A formation energy of -2.23 eV/atom, to within 0.10 eV/atom, is the aim of a search among 11 crystals of two elements. Candidates are calculated one at a time with PBEsol in CP2K 2026.2. Values of the mean nearest-neighbour distance, obtained in earlier calculations, are given for each candidate in the following table.

| candidate | structure | mean nearest-neighbour distance (Å) |
|---|---|---|
| ZrC | zinc blende | 2.19 |
| V2O5 | C2/c | 1.70 |
| In2Sn | antifluorite | 3.11 |
| TaC | P3m1 | 2.06 |
| PtSi | Pnma | 2.43 |
| WSb2 | Pnnm | 2.77 |
| SiO2 | P3_121 | 1.63 |
| WO3 | P6/mmm | 1.89 |
| WSb2 | Pa-3 | 2.76 |
| MgF2 | fluorite | 2.14 |
| Sr3Ga | Fm-3m | 3.64 |

The choice is guided by earlier results for crystals of two elements, in which those with a larger mean nearest-neighbour distance mostly have a higher formation energy.

The search starts with ZrC, giving -0.25 eV/atom.

The value lies above the target. The next candidate, SiO2, has a smaller mean nearest-neighbour distance (1.63 Å) and yields -2.77 eV/atom.

The last two results, joined by a straight line, suggest a mean nearest-neighbour distance of about 1.75 Å. Among those left, V2O5 (1.70 Å) is closest, and it gives -2.29 eV/atom.

The crystal sought is thus found after three runs.